A wanted lattice parameter c for Mg (hcp) by adjusting the share of Mg replaced by Si

At which share of Mg replaced by Si does the lattice parameter c of Mg (hcp) reach 5.1477 Å, within 0.0020 Å? Runs with MACE-MPA-0 in MACE answer this. The available settings are 0, 2.78, 4.17 and 6.25 %. No other setting can be run.

Starting at 0 %, the result is 5.1758 Å. The search began at the limit of the available settings, and the result there was too high. With only one direction left open, the next run took 4.17 % and returned 5.1479 Å. Since the result is within the tolerance, the search ends.